### Locating the strain along [100] under uniaxial stress at which Fe6Co6NiPt (P4mm) reached the desired density

In this section, the strain along [100] under uniaxial stress was sought at which the density of Fe6Co6NiPt (P4mm) reached 9.508 g/cm³ to within 0.004 g/cm³. The runs were made with PBE in the unnamed plane-wave code. Calculations could be performed at -1.5, 0, +1.5 and +3 %, and at these settings alone.

Starting at 0 %, the calculation gave 9.477 g/cm³.

The value obtained so far was too low. Since stretching a crystal usually lowers its density, the next run used −1.5 %, which gave 9.508 g/cm³.

With this value inside the tolerance, the search was complete after two runs.